# Which of the crystals of two elements has the density we want?

The question is which of 10 crystals of two elements has a density of 1.86 g/cm³, to within 0.40 g/cm³. To answer it, we calculate the density candidate by candidate, using PBE in the unnamed code.

Before we start, the table shows the known mean atomic mass of every candidate.

```
candidate            mean atomic mass (u)
YW3 (P4/mmm)                       160.11
MoSi2 (Fddd)                        50.71
NiH3 (Cu3Au type)                   15.43
HfPb2 (I4/mmm)                     197.63
Cs2I (antifluorite)                130.91
BaNb2 (R-3m)                       107.71
Ca2C (P222)                         30.72
ZnS7 (P2)                           36.23
PtGe (WC type)                     133.86
CrGe (rock salt)                    62.31
```

For crystals of two elements, a higher mean atomic mass mostly goes with a higher density, as earlier results show. That helps us decide which candidate to try.

We begin with BaNb2, and the result is 6.91 g/cm³. Since the result is too high, the next candidate should have a lower mean atomic mass. We take ZnS7 (36.23 u) and get 1.72 g/cm³. This crystal matches the target of 1.86 g/cm³, so we are done after two runs.